## Tuning the density of RbPbI2Br (P4/mmm) by pressure

The aim of this search is to find the pressure at which the density of RbPbI2Br (P4/mmm) reaches 4.88 g/cm³, within 0.03 g/cm³. Each setting is checked by a calculation with PET-OMat-S in UPET. Calculations are limited to a fixed set of settings, namely 0, 1, 2 and 3 GPa.

A first calculation at 0 GPa yields 4.27 g/cm³. The value obtained so far is too low. Because pressure raises the density, the search moves to 2 GPa, which gives 4.71 g/cm³.

A linear estimate based on the last two runs gives about 2.8 GPa, and the run at the nearest available setting, 3 GPa, results in 4.89 g/cm³. The result is within the tolerance, so the workflow accepts it and stops the search.